Among 13 crystals that contain niobium, we look for a transverse speed of sound of 1.984 km/s, within 0.080 km/s, by computing one candidate at a time with SevenNet-l3i5 in SevenNet 0.13.0. Earlier calculations give the following values of volume per atom for the candidates.

| candidate | structure | volume per atom (Å³) |
|---|---|---|
| TiNbAl5Co | P4/mmm | 15.274 |
| Zr7NbN8 | C2/m | 12.120 |
| NbGeC2 | P3m1 | 13.406 |
| RbNbSe3 | Amm2 | 28.613 |
| Ta3Nb3AlPt | R3 | 17.640 |
| Nb2CO | R-3m | 11.583 |
| Nb6InPt | P-4m2 | 18.249 |
| NbRuPb2O6 | P4/mmm | 13.404 |
| NbCr2MoN2 | P4mm | 11.188 |
| Hf7NbN8 | C2/m | 11.608 |
| YNbO4 | P2/c | 12.671 |
| TiTaNbC3 | Pm | 10.980 |
| NbAlMoC | P-6m2 | 14.275 |

The choice of candidates follows a trend seen in earlier results for crystals that contain niobium. In these, a larger volume per atom usually comes with a lower transverse speed of sound.

The first candidate is NbGeC2, whose transverse speed of sound comes out at 3.382 km/s. To bring the value down, we move to Ta3Nb3AlPt, which has a larger volume per atom (17.640 Å³). Its result is 1.954 km/s. This crystal fulfils the criterion, which concludes the search.